Calculations with SIESTA 5.4.2 at the LDA level are employed to determine the pressure at which the lattice parameter c of Si3GeO8 (Pmmm) equals 5.94 Å within 0.01 Å. Calculations are available only at 0, 5, 10 and 15 GPa, so the answer has to be drawn from these settings.

Starting at 0 GPa, one obtains 5.98 Å. The result so far was too high, and since pressure usually shortens the lattice parameters, the next run used 10 GPa, which gave 5.90 Å. The last two results, joined by a straight line, point to a setting of about 5.0 GPa. The nearest one, 5 GPa, gives 5.94 Å. As this result falls within the tolerance around the target of 5.94 Å, the search stopped at this point.